We search 9 crystals of space group Cm that contain nitrogen for a minimum direct gap of 2.2 eV, allowing 0.1 eV. One candidate at a time is calculated with HSE06@PBE in GPAW. The crystal structures had been relaxed with PBEsol before these calculations. The mean atomic mass of each candidate is already known and is listed below.

```
candidate	mean atomic mass (u)
Ga3InN4	47.50
Al2GaB3N6	20.01
YGa5N6	43.46
SiGeN2O	28.95
YAl2InN4	39.21
CdGe2SnN4	54.05
Y3Al2InN6	43.30
GaAlN2	31.18
AlGa3B2N6	28.48
```

Guide for the search: in earlier results for crystals of space group Cm that contain nitrogen, a higher mean atomic mass mostly came with a smaller minimum direct gap. For the first candidate, Al2GaB3N6, the result is 5.7 eV. The result is too high. With a higher mean atomic mass of 47.50 u, Ga3InN4 is next and gives 2.2 eV. Its value matches the target of 2.2 eV within the tolerance, so this is the crystal we were looking for.